Choosing the biaxial strain in the (100) plane for a target mean nearest-neighbour distance in HfTi3O8 (C2/m)

The task is to find the biaxial strain in the (100) plane at which the mean nearest-neighbour distance of HfTi3O8 (C2/m) reaches 1.9835 Å, within 0.0020 Å. We answer this with PBEsol calculations in VASP. Runs can only be done at the following settings: 0, +1.5, +3 and +4.5 %.

At 0 %, our first calculation gives 1.9584 Å. A value that is too low has to be corrected, and because stretching a crystal usually moves its atoms apart, the correction means going to +1.5 %. That run gives 1.9715 Å.

The linear estimate from the last two runs is about +2.9 %. At +3 %, the nearest available setting, we get 1.9837 Å. That falls within the tolerance, so the search is finished.